### Setting biaxial strain in the (11-20) plane so that InSb (wurtzite) has the wanted strain normal to the plane

Which biaxial strain in the (11-20) plane gives InSb (wurtzite) a strain normal to the plane of 0.8 %, within 0.1 %? Each run is a PBE calculation in the unnamed plane-wave code. Only the settings -1, -0.5, +0.5 and +1 % are open for runs.

Starting at -0.5 %, the result is 0.4 %.

The value so far is too low. Since a crystal that is stretched in a plane usually gets thinner across it, the next setting is -1 %, which gives 0.8 %. That lies close enough to the target of 0.8 %, and the search stops here after two runs.